**Screening crystals that contain gallium for a set value of volume per atom**

We look for a crystal among 11 crystals that contain gallium with a volume per atom of 12.06 Å³, to within 0.60 Å³. Each run covers one candidate, with r2SCAN+rVV10 in the unnamed code. The candidates and their known mean atomic masses are listed below.

```
candidate,structure,mean atomic mass (u)
GaIn6Sb7,R3,115.1
GaAs,rock salt,72.3
MnGa4,Im-3m,66.8
GaSb,rock salt,95.7
GaIn6P7,R3,69.7
GaP,rock salt,50.3
ScGa3C3,P6_3/mmc,41.5
GaIn6As7,R3,91.6
La2ScGaO6,C2/m,48.8
GaBi,rock salt,139.4
GaN,rock salt,41.9
```

For crystals that contain gallium, earlier results link a higher mean atomic mass mostly to a larger volume per atom. The next candidate is chosen accordingly.

We start with GaIn6P7. Its volume per atom comes out as 24.63 Å³.

Above target. The next candidate, GaN, has a lower mean atomic mass of 41.9 u and gives 9.33 Å³.

A linear estimate from the last two results places the target near a mean atomic mass of 46.9 u. The closest remaining candidate is La2ScGaO6, at 48.8 u, which gives 12.41 Å³.

This crystal is therefore the one looked for. Search complete after three runs.